A target change in volume per atom among yttrium-doped crystals that contain aluminium

This search looks for a crystal with a change in volume per atom of -1.19 %, within 0.10 %, among 8 yttrium-doped crystals that contain aluminium. The change in volume per atom is calculated with PET-OMat-S in UPET 0.3.1, one candidate at a time.

The table below gives the known distance to the site's neighbours of each candidate. The values are taken from earlier calculations.

```json
[
  {"candidate": "Al2SiO5", "crystal structure": "Pnma", "defect": "Y-doped, cell of 32 atoms", "mean distance to neighbours (Å)": 2.197},
  {"candidate": "La3Al11", "crystal structure": "Immm", "defect": "Y-doped, cell of 28 atoms", "mean distance to neighbours (Å)": 3.341},
  {"candidate": "LiZrAlPd", "crystal structure": "F-43m", "defect": "Y-doped, cell of 32 atoms", "mean distance to neighbours (Å)": 2.825},
  {"candidate": "La2AlGaO6", "crystal structure": "I4/m", "defect": "Y-doped, cell of 40 atoms", "mean distance to neighbours (Å)": 2.702},
  {"candidate": "ScAlO3", "crystal structure": "Pnma", "defect": "Y-doped, cell of 40 atoms", "mean distance to neighbours (Å)": 2.366},
  {"candidate": "AlIn7N8", "crystal structure": "Pm", "defect": "Y-doped, cell of 32 atoms", "mean distance to neighbours (Å)": 2.224},
  {"candidate": "SrAl4", "crystal structure": "I4/mmm", "defect": "Y-doped, cell of 25 atoms", "mean distance to neighbours (Å)": 3.457},
  {"candidate": "Al3InN4", "crystal structure": "Pm-3m", "defect": "Y-doped, cell of 32 atoms", "mean distance to neighbours (Å)": 2.188}
]
```

In earlier results for yttrium-doped crystals that contain aluminium, the distance to the site's neighbours and the change in volume per atom mostly move in opposite directions. Candidates with a larger distance to the site's neighbours are therefore expected to have a smaller change in volume per atom. This guides the choice.

The search starts with Y-doped Al3InN4. The result is 1.69 %. The value exceeds the target. A crystal with a larger distance to the site's neighbours is chosen next: Y-doped La2AlGaO6, at 2.702 Å. It gives -0.81 %. From the two latest results, a linear estimate puts the target at a distance to the site's neighbours of 2.780 Å. The next candidate is Y-doped LiZrAlPd, whose distance to the site's neighbours is 2.825 Å. The calculation gives 1.38 %. The result for Y-doped LiZrAlPd does not follow the rule of thumb. It lies further from the target. Other factors besides the distance to the site's neighbours matter. Since the value is too high, the next crystal needs a larger distance to the site's neighbours. Y-doped La3Al11 has a distance to the site's neighbours of 3.341 Å. Its calculated value is -1.25 %. The target of -1.19 % is met by this crystal. The search stops after four runs.